Here is how I searched 10 crystals of space group Pm for a band gap of 4.23 eV, within 0.20 eV. The runs used PBE in VASP, one candidate at a time.

Here is the mean nearest-neighbour distance of each candidate from earlier calculations.

```
candidate     mean nearest-neighbour distance (Å)
BaSrPb2S4O16                               1.6777
Al7BN8                                     1.8135
HfSiGeSn3N8                                1.9117
ZnCdSn2O4                                  2.1104
Zr2Mo2Si3Ge                                2.5971
Ga3In3SbP5                                 2.4744
In4Sb2AsP                                  2.6862
Ni3PtGe4                                   2.3961
Al3GaB2P6                                  2.1606
BaCa7Zn4S12                                2.5257
```

For crystals of space group Pm, earlier results show a clear trend. A larger mean nearest-neighbour distance usually means a smaller band gap. So I picked candidates with that in mind.

First up was ZnCdSn2O4. The result was 0.70 eV. Too low. Next was Al7BN8, with a smaller mean nearest-neighbour distance of 1.8135 Å. The result was 3.92 eV. A linear estimate from the last two results points to a mean nearest-neighbour distance near 1.7849 Å. The closest remaining candidate is BaSrPb2S4O16 (1.6777 Å). The result was 4.31 eV. That matches 4.23 eV within the tolerance. This is the one. It took three runs.